Band gap of PbTiO3 (P4mm) as a function of biaxial strain in the (001) plane

The biaxial strain in the (001) plane is sought at which PbTiO3 (P4mm) has a band gap of 3.50 eV, with a tolerance of 0.01 eV. Calculations with G0W0@PBE in VASP 6.6.1 decide the question. Structures: relaxed with PBEsol prior to these calculations. The set of permitted settings is restricted to 0, +0.8, +1.6 and +2.4 %.

The search begins at 0 %, where the value obtained is 3.55 eV. An extreme setting was used first and gave a value above the target. The search is thus confined to the settings on the opposite side, of which +0.8 % is taken next. It yields 3.49 eV. The tolerance is met, and no further runs are needed. The search took two runs.